At which biaxial strain in the (0001) plane does the maximum zone-centre phonon frequency without LO shift of Al2O3 (R-3c) come to 776.2 cm⁻¹, within 3.0 cm⁻¹? We answer this with PBEsol calculations in SIESTA. Calculations are available only at -3, -2, -1 and 0 %.

Starting at -1 %, we obtain 767.0 cm⁻¹.
The result lies below the target. To establish the direction, a second run at -3 % is needed, and it gives 800.3 cm⁻¹.
A straight line through the two most recent points meets the target near -1.6 %. The run at -2 %, the nearest possible setting, yields 784.1 cm⁻¹.
Neither -2 % nor -1 % reaches 776.2 cm⁻¹ within the tolerance, although the two neighbouring settings bracket it. A linear fit through both results gives about -1.5 %. The best available setting is -2 %, with 784.1 cm⁻¹.